### Finding a wanted mean nearest-neighbour distance among crystals of space group R32

Among 10 crystals of space group R32, I wanted to find one with a mean nearest-neighbour distance of 2.133 Å, allowing 0.030 Å. Rather than calculating all of them, I computed the mean nearest-neighbour distance with r2SCAN in the unnamed plane-wave code for one candidate after another.

The candidates and their known mean atomic masses are as follows.

```
candidate	mean atomic mass (u)
InAg5	109
MgZrAl2O6	27
Pd3Se2	95
SrHfAl2O6	42
LaSc2BiO6	53
Ga3InO6	42
Ti3Al2Mo3	61
In4Se3S3	79
Ti3Al2W3	94
InPd5	108
```

Among crystals of space group R32, a higher mean atomic mass has mostly gone together with a larger mean nearest-neighbour distance in earlier results, and I let this guide my choice. For InAg5, the first candidate, I obtain 2.924 Å. Since the value exceeds the target, the next candidate should have a lower mean atomic mass. I chose SrHfAl2O6 (42 u) and obtained 1.955 Å. On a linear estimate, the target corresponds to a mean atomic mass of about 54 u. Among the candidates not yet tried, LaSc2BiO6 is closest with 53 u. Its result is 2.138 Å. The search is over: this is the crystal that meets the target of 2.133 Å.